In this exercise we look among 11 crystals that contain aluminium for one with a maximum atomic spin moment of 0.86 μB, within 0.04 μB. The maximum atomic spin moment is calculated for one candidate at a time with RPBE in GPAW. The structures entering these calculations come from an earlier relaxation with PBEsol.

The table below lists the density of states near the Fermi level of every candidate, taken from earlier calculations.

| candidate | structure | DOS within 0.2 eV of the Fermi level (states/eV per atom) |
|---|---|---|
| Al2CoPt | P4/mmm | 0.311 |
| AlCo3 | Cu3Au type | 1.491 |
| AlFePtRh | Pmmm | 0.716 |
| La2AlFeO6 | Fm-3m | 0.462 |
| Al5CoNi2Ru | Pmm2 | 0.712 |
| TiAlInP3 | P3m1 | 0.418 |
| Al5Ni2IrRu | Pmm2 | 0.702 |
| La2AlRuO6 | Fm-3m | 0.409 |
| AlCoCu2 | P4mm | 0.503 |
| Al5Ni2AgRu | Pmm2 | 0.643 |
| Al4Mo | Immm | 0.455 |

Earlier results for crystals that contain aluminium show that those with a higher density of states near the Fermi level mostly have a larger maximum atomic spin moment, and we use this to guide the choice of candidates.

1. We begin the search with La2AlRuO6, obtaining a maximum atomic spin moment of 0.45 μB.
2. Since we are below the target, the next candidate should have a higher density of states near the Fermi level. We choose Al5Ni2AgRu, whose density of states near the Fermi level is 0.643 states/eV per atom, and get 0.52 μB.
3. The result lies below the target. Following the rule of thumb, we pick a crystal whose density of states near the Fermi level is higher, namely AlFePtRh (0.716 states/eV per atom), and obtain 2.96 μB.
4. A straight line through the last two results puts the target at a density of states near the Fermi level of about 0.653 states/eV per atom. Of the candidates left, Al5Ni2IrRu is closest, at 0.702 states/eV per atom. It gives 0.88 μB.

That makes this crystal the one sought, and no further candidates need to be checked.